At what biaxial strain in the (001) plane does the density of TaNbAl2O8 (Cm) come to 5.185 g/cm³, to within 0.010 g/cm³? I looked for it with PBEsol, run in the unnamed plane-wave code. Any run would have to use one of 0, +1.2, +2.4 and +3.6 %.

At 0 %, the first result is 5.362 g/cm³. Right now the value is too high. Since stretching a crystal usually lowers its density, I moved to +2.4 %. The value there is 5.181 g/cm³.

That is close enough to the target of 5.185 g/cm³, and I stopped there. An interpolation between the runs places exactly 5.185 g/cm³ near +2.35 %.